**Selecting from crystals that contain oxygen by longitudinal speed of sound**

The question was which of 9 crystals that contain oxygen came to a longitudinal speed of sound of 5.097 km/s, within 0.100 km/s. Candidates were calculated one after the other with MACE-MPA-0+D3(BJ) in MACE.

The mean atomic mass of each candidate was already known:

```json
[
  {"candidate": "LaGaO3", "structure": "cubic perovskite", "mean atomic mass (u)": 51.33},
  {"candidate": "Al2GaInCu4O8", "structure": "P2/m", "mean atomic mass (u)": 38.79},
  {"candidate": "Y2ScCu2AgO6", "structure": "C2", "mean atomic mass (u)": 46.14},
  {"candidate": "MgHfO3", "structure": "R32", "mean atomic mass (u)": 50.16},
  {"candidate": "NaTaO3", "structure": "R-3", "mean atomic mass (u)": 50.39},
  {"candidate": "SiPbO3", "structure": "Cmcm", "mean atomic mass (u)": 56.66},
  {"candidate": "Si2GeSnO8", "structure": "Immm", "mean atomic mass (u)": 31.29},
  {"candidate": "ScGa3O6", "structure": "R3", "mean atomic mass (u)": 35.01},
  {"candidate": "Al2Ga2SiO8", "structure": "C2/m", "mean atomic mass (u)": 26.88}
]
```

Among crystals that contain oxygen, a higher mean atomic mass had mostly gone with a lower longitudinal speed of sound in earlier results. The search was steered by this.

First candidate: Si2GeSnO8. Its longitudinal speed of sound came out as 8.880 km/s. Above target, so the search went to SiPbO3, whose mean atomic mass of 56.66 u is higher. Result: 5.152 km/s. That matched the target of 5.097 km/s within the tolerance, and the search among crystals stopped here.